A series of PBE calculations in GPAW was undertaken to establish the share of In replaced by Al at which the Young's modulus of InP (zinc blende) lies within 2 GPa of 97 GPa. It should be noted that results can be obtained only at 0, 25, 50, 75 and 100 %.

The initial run was made at 100 % and produced 118 GPa.

The first run used the setting at one end of the range, and its value came out too high. That leaves only the settings on one side, so 75 % is tried next. It gives 107 GPa.

A straight line through the last two runs reaches the target at about 52 %. The nearest available setting is 50 %, which gave 98 GPa.

The tolerance is met, and the search is accordingly closed.